The mean nearest-neighbour distance of NaLiS2 (P3m1) as a function of share of S replaced by Se

In this example, runs with PBE in Quantum ESPRESSO are made at different settings of share of S replaced by Se until the mean nearest-neighbour distance of NaLiS2 (P3m1) lies within 0.0100 Å of 2.6814 Å. The setting can take only the values 0, 25, 50, 75 and 100 %, and each run uses one of these.

Starting at 75 %, the calculation gives 2.6345 Å. With the value below the target and no trend yet known, the next run is at 50 %. It yields 2.5676 Å. The last two results, joined by a straight line, meet the target at about 93 %. At 100 %, the available setting closest to this, the result is 2.6777 Å. Since this value is within the tolerance, no further run is needed. In total, the search took three runs.